### Finding the biaxial strain in the (110) plane that gives MgAg2SnSe4 (I-42m) a chosen density

The aim is to find the biaxial strain in the (110) plane at which the density of MgAg2SnSe4 (I-42m) reaches 5.27 g/cm³, within 0.01 g/cm³. Calculations with PET-OMAD-S in UPET answer this. Runs could be carried out at -1.5, -0.75, 0, +0.75 and +1.5 % and at no other setting.

A first calculation is made at 0 %. It yields 5.24 g/cm³. The last result was too low. The correction follows from the fact that stretching a crystal usually lowers its density. The next run was made at -1.5 %. This gave 5.31 g/cm³. Drawing a straight line through the last two points places the target near -0.64 %. At -0.75 %, the nearest setting, the result is 5.28 g/cm³. The result meets the target of 5.27 g/cm³ within the tolerance. No further run is needed, and the search ends after three runs.